The aim is to find the biaxial strain in the (001) plane at which Sn (diamond) attains an in-plane stress of 0.40 GPa, to within 0.04 GPa. Calculations with MACE-MPA-0 in MACE 0.3.16 provide the answer. We restrict the runs to -1, -0.5, +0.5 and +1 %, and no intermediate settings are computed.

A first run at +0.5 % returns 0.20 GPa. The current result is too low, and more stretching needs more tensile stress. The next run therefore uses +1 % and yields 0.40 GPa. With 0.40 GPa at +1 %, the search reaches its target of 0.40 GPa after two runs.